### W2Mo2Se5S3 (P3m1): finding the pressure that gives the wanted volume per atom

I looked for the pressure that gives W2Mo2Se5S3 (P3m1) a volume per atom of 17.0 Å³, allowing 0.1 Å³ either way. The calculations use PET-OMAD-S+D3(BJ) in UPET. The available runs cover 0, 2, 4, 6 and 8 GPa and nothing in between.

I start at 0 GPa and get 17.8 Å³.
With the value too high, I used what is known from physics: pressure lowers the volume per atom. That pointed me to 4 GPa, and the run gave 17.0 Å³.
That is close enough, so no further runs were needed.